Among 9 single layers that contain sulfur, we seek one with an effective hole mass of 0.426 mₑ within 0.060 mₑ. The effective hole mass is calculated for one candidate at a time with LDA in GPAW. All calculations were performed on structures previously relaxed at the rev-vdW-DF2 level.

Earlier calculations provide the minimum direct gap for every candidate, as summarised in the following table.

```
candidate  minimum direct gap (eV)
Sn4Te2SeS                     0.72
Ge4TeSeS2                     1.11
As4Te3S3                      1.09
Sn2SbS2I3                     1.11
Mo2SeS3                       1.65
ZnSnSeS                       1.92
ZnSnS2                        1.81
MoS2                          1.73
Sc2Ge2S5                      0.99
```

Earlier results for single layers that contain sulfur show that those with a larger minimum direct gap mostly also have a larger effective hole mass. This tendency guides the choice of candidates.

Calculation of the effective hole mass of Mo2SeS3, the first candidate, gives 0.615 mₑ.

The result being too high, the search proceeds to Ge4TeSeS2, whose minimum direct gap of 1.11 eV is smaller. It returns 0.412 mₑ.

This identifies the crystal sought, and no further candidates need to be examined.